Calculations with r2SCAN in the unnamed plane-wave code are used to find the biaxial strain in the plane normal to [001] at which the pressure of KTaO3 (cubic perovskite) comes to -8.7 GPa, within 0.8 GPa. For this question the available settings are -1.65, -1.16, -0.97 and +3.15 %. No other values can be computed.

The search starts at -1.65 %, with a result of 6.2 GPa. Here the value is too high, and stretching a crystal lowers the pressure in it. This points to -0.97 % as the next setting, which yields 3.5 GPa. Drawing a straight line through the two latest points puts the target at roughly +2.10 %. At +3.15 %, the nearest available setting, the result is -9.0 GPa. The result lies within the tolerance, and the search stops here.